At which share of Ru replaced by Rh does the volume per atom of Ru (fcc) reach 13.44 Å³? A deviation of 0.01 Å³ is allowed. The runs use PET-OMAD-S in UPET 0.3.1. The settings at which a calculation may be performed are restricted to 0, 25, 50, 75 and 100 %.

The first run is at 25 %. It gives 13.38 Å³. This is too low. One run does not show which way to go. So the second run is at 0 %. It gives 13.37 Å³.

The last change moved away from the target. The next run goes the other way, to 75 %. It yields 13.44 Å³. The target is 13.44 Å³, and this is within the tolerance. We stop here.